To find a crystal among 12 films with (10-10) faces with a surface energy of 0.991 J/m² (within 0.200 J/m²), I calculated candidates one at a time using PBE in GPAW 26.7.0. For each candidate, the mean nearest-neighbour distance is available from earlier calculations:

```json
[
  {"candidate": "K(10-10)", "crystal structure": "P6_3/mmc", "film": "8.2 Å", "mean nearest-neighbour distance (Å)": 4.61},
  {"candidate": "HgSe(10-10)", "crystal structure": "P3_221", "film": "12.4 Å", "mean nearest-neighbour distance (Å)": 2.50},
  {"candidate": "TlSe(10-10)", "crystal structure": "P6_3/mmc", "film": "9.0 Å", "mean nearest-neighbour distance (Å)": 2.94},
  {"candidate": "CdTe(10-10)", "crystal structure": "wurtzite", "film": "16.1 Å", "mean nearest-neighbour distance (Å)": 2.82},
  {"candidate": "V2AlC(10-10)", "crystal structure": "P6_3/mmc", "film": "7.6 Å", "mean nearest-neighbour distance (Å)": 2.16},
  {"candidate": "HfTi2C3(10-10)", "crystal structure": "P-3m1", "film": "10.9 Å", "mean nearest-neighbour distance (Å)": 2.11},
  {"candidate": "Ti3CN2(10-10)", "crystal structure": "P-3m1", "film": "10.5 Å", "mean nearest-neighbour distance (Å)": 2.02},
  {"candidate": "NiPdBi2(10-10)", "crystal structure": "P-3m1", "film": "7.4 Å", "mean nearest-neighbour distance (Å)": 2.70},
  {"candidate": "TiNbC2(10-10)", "crystal structure": "R-3m", "film": "4.5 Å", "mean nearest-neighbour distance (Å)": 2.03},
  {"candidate": "GaAg2(10-10)", "crystal structure": "P-62m", "film": "20.3 Å", "mean nearest-neighbour distance (Å)": 2.75},
  {"candidate": "Pt2Ge(10-10)", "crystal structure": "P-62m", "film": "17.8 Å", "mean nearest-neighbour distance (Å)": 2.51},
  {"candidate": "Nb2C(10-10)", "crystal structure": "CdI2 type", "film": "8.1 Å", "mean nearest-neighbour distance (Å)": 2.15}
]
```

The choice is guided by a trend seen in earlier results for films with (10-10) faces: a larger mean nearest-neighbour distance mostly goes with a lower surface energy.

1. A first run on Nb2C(10-10) yields 3.063 J/m².
2. Too high. Moving to a larger mean nearest-neighbour distance, the next candidate is TlSe(10-10) at 2.94 Å, giving 0.121 J/m².
3. A straight line through the last two results puts the target at a mean nearest-neighbour distance of about 2.71 Å. Of those left, NiPdBi2(10-10) comes nearest (2.70 Å), and it gives 0.652 J/m².
4. Drawing a straight line through the last two points, the target sits near a mean nearest-neighbour distance of 2.55 Å. The closest remaining candidate is Pt2Ge(10-10) at 2.51 Å, which gives 1.255 J/m².

So the search ends without a match. Going by the results so far and the rule that guided the search, the crystal we want should have a mean nearest-neighbour distance between 2.51 Å and 2.70 Å, but none of the untried candidates lies in that window. The closest I got was Pt2Ge(10-10), at 1.255 J/m².